Locating a prescribed effective electron mass within a set of crystals that contain tin

Among 10 crystals that contain tin, the aim is to find one with an effective electron mass of 0.219 mₑ, within 0.020 mₑ. The effective electron mass is calculated with r2SCAN in GPAW, one candidate at a time. The geometries used here come from an earlier relaxation with PBE. The starting point is the minimum direct gap of each candidate, taken from earlier calculations. The table lists them.

| candidate | structure | minimum direct gap (eV) |
|---|---|---|
| SnPbTeSe | R3m | 0.4 |
| Ba3Ti2SnO9 | P4/mmm | 2.3 |
| Sr2ZrSnO6 | I4/m | 4.5 |
| ZrSnPb2O6 | P4mm | 3.0 |
| SrY2SnO6 | R32 | 2.0 |
| Si3SnO8 | C2 | 4.1 |
| BaSrSnPbO6 | P3m1 | 2.1 |
| SnTeO4 | Cmmm | 2.0 |
| SnCO4 | C2 | 2.9 |
| ZnSnSeS | P3m1 | 1.4 |

Among crystals that contain tin, the minimum direct gap and the effective electron mass mostly rise together, according to earlier results. The search uses this relation.

The search starts with SrY2SnO6, which gives 0.469 mₑ. The target lies below this value. The next crystal should have a smaller minimum direct gap, and SnPbTeSe, at 0.4 eV, is chosen. Its result is 0.132 mₑ. Since the result is too low, a candidate with a larger minimum direct gap is chosen. ZnSnSeS has a minimum direct gap of 1.4 eV and gives 0.427 mₑ. The search ends without a match. The results so far and the rule that guided the search put the minimum direct gap of the wanted crystal between 0.4 eV and 1.4 eV. None of the untried candidates falls in that range. The closest result was that of SnPbTeSe, at 0.132 mₑ.